Progress report: searching crystals of space group R3m for a chosen Fermi velocity

This search covers 8 crystals of space group R3m. The aim is a Fermi velocity of 3.310 ×10⁵ m/s, with a tolerance of 0.030 ×10⁵ m/s, and the Fermi velocity is computed with WC in FLEUR MaX-R8.1 for one candidate at a time. The crystal structures were relaxed beforehand with PBEsol, a different method from the one used for these values. To guide the choice, the table gives the mean atomic mass of every candidate, which we already have.

| candidate | mean atomic mass (u) |
|---|---|
| PdSnSb2 | 117.16 |
| NiAgPI | 81.11 |
| WMoSi | 102.62 |
| TiCrSiC | 34.99 |
| WSiC2 | 58.99 |
| VWN | 82.93 |
| WMoN | 97.93 |
| TiNbC | 50.93 |

Among crystals of space group R3m, a higher mean atomic mass has mostly gone together with a higher Fermi velocity in earlier results. That trend helps decide which candidate to try next.

The search begins with NiAgPI, with a Fermi velocity of 3.371 ×10⁵ m/s. The target lies lower, so we went to a crystal with a lower mean atomic mass: WSiC2, at 58.99 u, which gives 3.424 ×10⁵ m/s. The result for WSiC2 moved away from the target, against the rule of thumb, so the mean atomic mass is not all that counts. Since the value is too high, we picked TiNbC, which has a lower mean atomic mass of 50.93 u. The result is 3.313 ×10⁵ m/s. TiNbC gives 3.313 ×10⁵ m/s, which meets the target, so the search is complete after three runs.